## Screening crystals that contain selenium for a target maximum zone-centre phonon frequency without LO shift

Among 11 crystals that contain selenium, the aim is a maximum zone-centre phonon frequency without LO shift of 278.4 cm⁻¹ within 10.0 cm⁻¹. Candidates are calculated one after another with rev-vdW-DF2 in CP2K 2026.2. For each candidate, the table gives the known mean atomic mass.

```
candidate            mean atomic mass (u)
MoSeS (P-6m2)                          69
Ga3AuAs2Se2 (P-4m2)                    89
TaMoSe4 (P-6m2)                        99
MoSeS (P6_3mc)                         69
In2TeSe (R3m)                         109
Ge2SeS (R-3m)                          64
BaSe3 (P4/mbm)                         94
MoSeS (P3m1)                           69
GeSb2Te2Se2 (R3m)                     104
BiSbSe3 (R3m)                         114
ZrHfSe4 (I-4m2)                        98
```

Since earlier results for crystals that contain selenium show a lower maximum zone-centre phonon frequency without LO shift mostly where the mean atomic mass is higher, the candidates are chosen with this in mind. First comes GeSb2Te2Se2, whose maximum zone-centre phonon frequency without LO shift comes out as 180.6 cm⁻¹. Since the result is too low, the next candidate has a lower mean atomic mass. Ga3AuAs2Se2, with 89 u, gives 274.5 cm⁻¹. That is close enough to 278.4 cm⁻¹, so the search stops after two runs.